At which biaxial strain in the (010) plane does the minimum direct gap of CaCO3 (Pnma) equal 4.67 eV, within 0.01 eV? The question is answered by PBE+D3(BJ) calculations in CP2K 2026.2. These calculations used structures relaxed in advance with PBE. Results may be obtained at -1, 0, +1 and +2 %, but not at intermediate or other settings.

The initial run is made at 0 % and gives 4.71 eV. Since the value is too high and its dependence on the setting is not yet known, a further run is made at -1 %. It gives 4.74 eV.

A linear estimate from the last two runs places the target near +1.3 %. The closest available setting is +1 %, which gives 4.67 eV. This result lies within the tolerance, and the search ended.